We search 13 crystals of space group Amm2 for a volume per atom of 16.09 Å³, within 0.30 Å³, calculating one candidate at a time with PW91 in SIESTA. Below we list the mean atomic mass of the candidates, known beforehand.

\begin{tabular}{lr}
\hline
candidate & mean atomic mass (u) \\
\hline
Ti2Pb2SO5 & 62 \\
Na4Au2CS & 66 \\
Sr3ZrHfSnO9 & 53 \\
KLaTi2O6 & 37 \\
LaZrCoAu & 122 \\
BaTiO3 & 47 \\
La4Se3S2O2 & 81 \\
LaNbCoAu & 122 \\
Ca2Ti2SO5 & 29 \\
Ag2AuSn & 133 \\
YTaPb2O6 & 78 \\
CaTi2PbSO5 & 46 \\
LaHfCoAu & 143 \\
\hline
\end{tabular}

Earlier results for crystals of space group Amm2 show that those with a higher mean atomic mass mostly have a larger volume per atom. We use this to guide the choice.

We start with Sr3ZrHfSnO9, whose volume per atom comes out at 14.32 Å³. The result falls short, so we pick Na4Au2CS, whose mean atomic mass is higher at 66 u. We obtain 20.33 Å³. The last two results, on a straight line, place the target at a mean atomic mass near 57 u. Ti2Pb2SO5 lies closest with 62 u and gives 15.86 Å³. So this is the crystal we want. The search takes three runs in total.